### Matching a wanted formation energy within crystals of space group Pmm2

The task is to find, among 9 crystals of space group Pmm2, a crystal with a formation energy of -3.641 eV/atom to within 0.100 eV/atom. Each candidate is calculated in turn with LDA in VASP 6.6.1. The table below gives the mean nearest-neighbour distance of each candidate, taken from earlier calculations.

| candidate | mean nearest-neighbour distance (Å) |
|---|---|
| SnPbTeS | 2.886 |
| BaZrSnPbO6 | 2.173 |
| Cu3Ag3Sn2 | 2.702 |
| BaSrHfTiO6 | 2.098 |
| TiVSi2 | 2.555 |
| AlGaIn2SbAs3 | 2.521 |
| NbWSiC | 2.290 |
| BeCdSeS | 2.253 |
| Si11Ge | 2.345 |

Earlier results for crystals of space group Pmm2 show that those with a larger mean nearest-neighbour distance mostly have a higher formation energy, and this guided the choice of candidates.

For the first candidate, SnPbTeS, the calculation gives -0.356 eV/atom. The value exceeds the target, so the next candidate has a smaller mean nearest-neighbour distance. This is BeCdSeS, with 2.253 Å, and it gives -0.725 eV/atom. To bring the result down, we choose a crystal with a smaller mean nearest-neighbour distance, BaSrHfTiO6 at 2.098 Å, which gives -3.665 eV/atom. This crystal therefore meets the target of -3.641 eV/atom, which completes the search after three runs.